The aim of this series of runs is to find the pressure at which the mean nearest-neighbour distance of FeNi (CsCl type) reaches 2.464 Å, within 0.002 Å. Each run is a PBE calculation in GPAW. Runs can be carried out at 0, 2.5, 5 and 7.5 GPa and at no other settings.

The search begins at 0 GPa, where the result is 2.475 Å. The result up to here was too high. Given that pressure usually brings the atoms closer together, the appropriate next setting was 5 GPa, and it gave 2.453 Å.

Drawing a straight line through the two most recent results puts the target at about 2.5 GPa. The closest setting that can be used is 2.5 GPa, which gives 2.464 Å. That result lies close enough to the target of 2.464 Å, and no further runs were needed.